We search among 12 crystals of space group C2/m for one with an electronic permittivity of 4.55 within 0.08, computing one candidate at a time with PBEsol in the unnamed code. For each candidate, the minimum direct gap is known from earlier calculations. The table lists these values.

| candidate | minimum direct gap (eV) |
|---|---|
| Ba2Nb2O7 | 4.379 |
| Mg2Nb2O7 | 3.533 |
| CaC2 | 2.584 |
| Y2ScCu3O6 | 2.497 |
| CrPb2O5 | 1.880 |
| Sr2Nb2O7 | 4.200 |
| Ca2Nb2O7 | 4.155 |
| NbGaO4 | 3.837 |
| YSc2In2N5 | 1.451 |
| Pb2SO5 | 3.216 |
| SrC2 | 2.500 |
| Y2ScAg3O6 | 2.491 |

Among crystals of space group C2/m, a larger minimum direct gap has mostly gone together with a lower electronic permittivity in earlier results, and the search makes use of this.

1. Candidate one is YSc2In2N5, which yields 9.25.
2. This is too high, so we take a crystal with a larger minimum direct gap next: Sr2Nb2O7, whose minimum direct gap is 4.200 eV. It gives 3.47.
3. A straight line through the last two results puts the target at a minimum direct gap of about 3.686 eV. Among the remaining candidates NbGaO4 comes nearest (3.837 eV), and it gives 4.57.

The result lies within the tolerance. We take this crystal as the answer and end the search.